# Finding the biaxial strain in the (001) plane that gives Mg3Sb2P4 (P-43m) a target volume per atom

Task: find the biaxial strain in the (001) plane at which the volume per atom of Mg3Sb2P4 (P-43m) reaches 25.97 Å³, within 0.03 Å³. Each run calculates the volume per atom with MACE-MPA-0 in MACE. Runs are possible only at 0, +1.2, +2.4 and +3.6 %.

At 0 %, the first calculation gives 25.54 Å³. The current value is too low. Since stretching a crystal usually gives it more volume, the next run uses +2.4 %, which gives 25.99 Å³. The result lies within the tolerance of the target, and the search stops after two runs.